**Finding the thickness of a film with (11-20) faces that gives CdPbTeSe (P3m1) the wanted electron affinity**

This entry searches for the thickness of a film with (11-20) faces at which the electron affinity of CdPbTeSe (P3m1) is 3.874 eV, allowing 0.020 eV. optB88-vdW calculations in Quantum ESPRESSO supply the values. The structures used here come from earlier relaxations with PBEsol. Runs are possible only at the following settings: 4.6, 6.9, 9.2 and 11.6 Å.

I start at 6.9 Å, which gives 3.630 eV. The value is too low, but one point does not show the direction. I try 11.6 Å next, which gives 3.880 eV. The target of 3.874 eV is now met within the tolerance, so the search ends after two runs.